The aim of this numerical experiment is to find the biaxial strain in the (10-10) plane at which the density of YSc2InN4 (R-3m) reaches 5.991 g/cm³, within 0.010 g/cm³, using PBEsol calculations in VASP 6.6.1. Only the settings -1, 0, +1 and +2 % are admissible in the runs, which means that the search proceeds over these values alone.

At 0 %, the starting point of the search, the result is 5.900 g/cm³.

As the current result is too low and stretching a crystal usually lowers its density, the search continues on the side this indicates, with -1 %. That run gives 5.985 g/cm³.

With this value inside the tolerance, the search is complete after two runs.